### Finding the biaxial strain in the (001) plane that gives CuSn3O4 (P4mm) a chosen density

Target: a density of 6.011 g/cm³ for CuSn3O4 (P4mm), within 0.005 g/cm³. The setting to vary is the biaxial strain in the (001) plane. All runs use rev-vdW-DF2 in VASP 6.6.1. The search is limited to -1, -0.5, 0, +0.5 and +1 %. Runs cannot be made at any other setting.

At 0 %, the first calculation gives 5.995 g/cm³. So far the result is too low. Since stretching a crystal usually lowers its density, the search moves to −0.5 %. That run gives 6.021 g/cm³. The target, 6.011 g/cm³, sits between two neighbouring settings. These are −0.5 % and 0 %. Each result is outside the tolerance. −0.5 % gives the nearer value, 6.021 g/cm³. Interpolating between them gives roughly −0.31 %.